### Tuning of Si2Ge (Imm2) toward a target density by means of the biaxial strain in the (001) plane

Runs at different values of the biaxial strain in the (001) plane were performed with r2SCAN in VASP 6.6.1 in order to bring the density of Si2Ge (Imm2) to 3.400 g/cm³, within 0.007 g/cm³. Runs are possible at -0.8, 0, +0.8 and +1.6 % only, and no other settings were considered.

A first run at 0 % gives 3.414 g/cm³. Because stretching a crystal usually lowers its density, and the current value is too high, the search was moved to +0.8 %. There, 3.378 g/cm³ was obtained. Neither 0 % nor +0.8 % gives a result within the tolerance of the target, although these neighbouring settings bracket 3.400 g/cm³. The closest result is that of 0 %, 3.414 g/cm³. By linear interpolation, the target would be reached at about +0.31 %.